Matching a target effective electron mass within crystals that contain cadmium

Among 14 crystals that contain cadmium we look for a crystal whose effective electron mass is 0.223 mₑ to within 0.020 mₑ. Each candidate is calculated separately with PBE, using the unnamed plane-wave code. Values of minimum direct gap, known from earlier calculations, are as follows for each candidate.

\begin{tabular}{lr}
\hline
candidate & minimum direct gap (eV) \\
\hline
ZnCdSeS (Pmm2) & 0.89 \\
CdPb2Cl6 (I4/mmm) & 2.44 \\
Li2CdSiSe4 (I-4) & 2.40 \\
Zn2Cd2TeSe3 (Pmm2) & 0.39 \\
TiCd2O4 (Pbam) & 1.47 \\
ZnCdTe2 (P-4m2) & 0.72 \\
Mg2ZnCd3Se5S (P3m1) & 0.91 \\
Zn3Cd3TeSe3S2 (P31m) & 0.85 \\
MgCd2Se2S (I-4m2) & 1.27 \\
Li2CdSiS4 (I-4) & 3.26 \\
CdRh2O4 (spinel) & 0.79 \\
Ga2CdS4 (I-4) & 2.09 \\
Zn4CdGeO6 (Cm) & 1.38 \\
Li2CdSiTe4 (I-4) & 1.74 \\
\hline
\end{tabular}

The choice is guided by a trend seen in earlier results for crystals that contain cadmium: where the minimum direct gap is larger, the effective electron mass is mostly larger.

For Li2CdSiSe4, chosen first, the result is 0.263 mₑ.

Since the value exceeds the target, we turn to a crystal with a smaller minimum direct gap, Ga2CdS4 (2.09 eV). Its result is 0.215 mₑ.

With a result this close to 0.223 mₑ, this crystal is the one looked for, and the search is complete.